**Finding the biaxial strain in its plane that gives GeSnSeS (single layer) the wanted band gap**

For GeSnSeS (single layer), we search for the biaxial strain in its plane that gives a band gap of 1.30 eV within 0.02 eV, calculating each setting with PBEsol in VASP 6.6.1. Keep in mind that calculations are available only at 0, +1, +2 and +4 %, so the answer has to be one of these settings.

A first run at +1 % gives 0.95 eV.

This is too low, and one run does not tell us which way to go. A second run at +2 % gives 1.06 eV.

Drawing a straight line through the last two results, we expect the target at about +4.2 %. The nearest setting we can use is +4 %, and it gives 1.31 eV.

That is close enough to the target of 1.30 eV, and the search ends after three runs.

To close, the table shows all runs in the order in which they were made.

```
strain (%)  band gap (eV)
1                    0.95
2                    1.06
4                    1.31
```